# Pressure as a means of fixing the lattice parameter c of Zn2CrTe3 (Imm2)

This experiment determines, with PBE in VASP 6.6.1, the pressure at which Zn2CrTe3 (Imm2) has a lattice parameter c within 0.007 Å of 6.221 Å. Only the settings 0, 1.5, 3 and 6 GPa are available for the calculations.

At 0 GPa the first result is 6.269 Å. At this stage the result is too high, and pressure usually shortens the lattice parameters. Setting 3 GPa is therefore run next. It gives 6.181 Å.

The last two runs, joined by a straight line, place the target at about 1.6 GPa. At 1.5 GPa, the nearest setting available, the result is 6.218 Å. The value is within the tolerance, which ends the search after three runs.